Objective: identify which of 14 crystals that contain silver has a maximum zone-centre phonon frequency without LO shift of 216.19 cm⁻¹, within 20.00 cm⁻¹. The maximum zone-centre phonon frequency without LO shift is calculated for one candidate at a time with SevenNet-0 in SevenNet 0.13.0.

Values of mean nearest-neighbour distance for all candidates are available from earlier calculations and are given in the table.

<table>
<tr><th>candidate</th><th>structure</th><th>mean nearest-neighbour distance (Å)</th></tr>
<tr><td>Li7AgO4</td><td>Cm</td><td>1.99</td></tr>
<tr><td>CaAgOF</td><td>P4/nmm</td><td>2.42</td></tr>
<tr><td>LiAgCl2</td><td>Pmn2_1</td><td>2.45</td></tr>
<tr><td>In5Ag4Au3</td><td>Cm</td><td>2.84</td></tr>
<tr><td>AlAg3O3</td><td>R32</td><td>1.93</td></tr>
<tr><td>LaInAg2Se2O2</td><td>P4mm</td><td>2.52</td></tr>
<tr><td>InAgIr4O8</td><td>F-43m</td><td>2.10</td></tr>
<tr><td>Al5CuAg</td><td>P-6m2</td><td>2.71</td></tr>
<tr><td>Th2Ag</td><td>I4/mcm</td><td>3.12</td></tr>
<tr><td>AlCo2Ag</td><td>P-6m2</td><td>2.57</td></tr>
<tr><td>AgHgO</td><td>half-Heusler</td><td>2.55</td></tr>
<tr><td>NiAg</td><td>P4/mmm</td><td>2.72</td></tr>
<tr><td>MgAg</td><td>P3m1</td><td>2.91</td></tr>
<tr><td>Zn2InAgSe4</td><td>I-42m</td><td>2.54</td></tr>
</table>

Among crystals that contain silver, a larger mean nearest-neighbour distance has mostly gone with a lower maximum zone-centre phonon frequency without LO shift in earlier results. The next candidate is chosen on this basis.

Run 1, InAgIr4O8: 523.11 cm⁻¹.

Since the value exceeds the target, the search moves to a larger mean nearest-neighbour distance. AlCo2Ag, at 2.57 Å, gives 269.63 cm⁻¹.

A straight line through the last two results puts the target at a mean nearest-neighbour distance of about 2.67 Å. Of the remaining candidates, Al5CuAg (2.71 Å) comes nearest. It gives 311.62 cm⁻¹.

Al5CuAg moves the result in the wrong direction. The rule based on mean nearest-neighbour distance does not hold in this case, and the search is continued. Since the value exceeds the target, the search moves to a larger mean nearest-neighbour distance. In5Ag4Au3, at 2.84 Å, gives 160.76 cm⁻¹.

From a linear estimate, the target corresponds to a mean nearest-neighbour distance near 2.79 Å. NiAg, with 2.72 Å, is the nearest remaining choice and gives 214.24 cm⁻¹.

This crystal meets the criterion, which concludes the search.